Finding the share of Te replaced by Se that gives MgTe (wurtzite) the wanted volume per atom

We searched for the share of Te replaced by Se that brings the volume per atom of MgTe (wurtzite) to 34.7 Å³ within 0.4 Å³, calculating each setting with MACE-MPA-0 in MACE. Calculations are available only at 0, 16.7, 66.7, 83.3 and 100 %, so the answer is limited to these settings.

We started at 100 %, which gives 27.1 Å³. With the first run at an extreme setting giving too low a value, there was only one way to go, and 83.3 % was run next, giving 28.2 Å³. That step went the right way but not far enough, so we moved further to 66.7 %, which gives 29.3 Å³. The last step helped but did not go far enough, so 16.7 %, further along, came next and gave 33.1 Å³. Since the value moved toward the target without reaching it, we went on to 0 %, which yields 34.5 Å³. That is close enough to the target, 34.7 Å³, and the search stops here after five runs.